Target: an effective hole mass of 1.04 mₑ ± 0.01 mₑ for WMoTe2Se2 (P3m1). The setting varied is biaxial strain in the (0001) plane, and each run is a PBE+D3(BJ) calculation in GPAW 26.7.0. The available settings are limited to 0, +0.75, +1.5 and +2.25 %.

Run 1 is at +1.5 % and gives 0.91 mₑ. Too low so far. To establish the direction, a second point is taken at +0.75 %, which yields 0.97 mₑ. From a linear estimate the target should lie at roughly −0.13 %. The run is made at 0 %, the closest available setting, and returns 1.04 mₑ. This is within the tolerance of the target, so the search ends here.